**Locating the share of Si replaced by B at which Si3Ge2 (C2/m) attains a given lattice parameter a**

We seek the share of Si replaced by B at which the lattice parameter a of Si3Ge2 (C2/m) equals 13.089 Å to within 0.020 Å. The calculations use PBE as implemented in GPAW 26.7.0. Runs are limited to 0, 5.56, 8.33 and 16.67 %, and no intermediate settings are available.

Starting at 5.56 %, we obtain 12.977 Å. The value falls short of the target. Since one run alone does not indicate the direction, we try 8.33 % next and obtain 12.915 Å. A linear estimate from the last two results places the target near 0.6 %. We therefore run at 0 %, the closest available setting, and obtain 13.094 Å. The result is within the tolerance of the target value, so no further runs are needed.